At which share of N replaced by C does the density of HfN (rock salt) reach 13.734 g/cm³, within 0.060 g/cm³? PBE calculations in VASP are used to find out. Runs are available only at 0, 25, 50, 75 and 100 %.

At 50 %, the starting point, the result is 13.145 g/cm³.
This is too low, and one run does not show which way to go, so a second run is made at 25 %. It gives 13.430 g/cm³.
Moving on in the same direction to 0 % gives 13.711 g/cm³.
This meets the target of 13.734 g/cm³ within the allowed deviation. No further runs are needed.